The target is a mean nearest-neighbour distance of 2.4889 Å for Al10Co2Cu2Ir (P4mm), within 0.0020 Å. The corresponding biaxial strain in the (001) plane is located by a sequence of PBEsol calculations in Quantum ESPRESSO 7.5. The set of settings at which runs are possible is limited to 0, +1, +2 and +3 %.

The search begins at 0 %, where the value is 2.4621 Å. The current value is too low. It is known that stretching a crystal usually moves its atoms apart. The search therefore moves to +1 %, which yields 2.4755 Å.

From a linear estimate based on the last two runs, the target lies at about +2.0 %. The next run is therefore made at +2 %, the nearest available setting, and gives 2.4900 Å. With this result inside the tolerance, the search ends.